# Density among crystals of two elements

Task: among 9 crystals of two elements, find one with a density of 13.721 g/cm³, within 0.500 g/cm³. Each candidate is calculated in turn with PBE in SIESTA. Known values of the mean atomic mass for all candidates:

| candidate | mean atomic mass (u) |
|---|---|
| LiPt3 (Cu3Au type) | 148 |
| CdAs2 (I4_122) | 87 |
| CaSi (Cmcm) | 34 |
| GaP (zinc blende) | 50 |
| WSi2 (P6_222) | 80 |
| TaMo2 (I4/mmm) | 124 |
| FeCo5 (P-3m1) | 58 |
| HfAu2 (I4/mmm) | 191 |
| Zn3Mo (Cu3Au type) | 73 |

Earlier results for crystals of two elements show that a higher mean atomic mass mostly goes with a higher density. We use this to choose.

1. Start with HfAu2. The result is 16.950 g/cm³.
2. The value is too high. A lower mean atomic mass should help, so we try LiPt3 (148 u). It gives 16.907 g/cm³.
3. The result is above the target. We pick a crystal with a lower mean atomic mass. This is TaMo2, at 124 u. It gives 12.459 g/cm³.

Step back over the results. The rule and the values so far bound the mean atomic mass from 124 u to 148 u. No untried candidate fits inside these bounds. Best value reached: 12.459 g/cm³, for TaMo2. Runs made in total: three runs.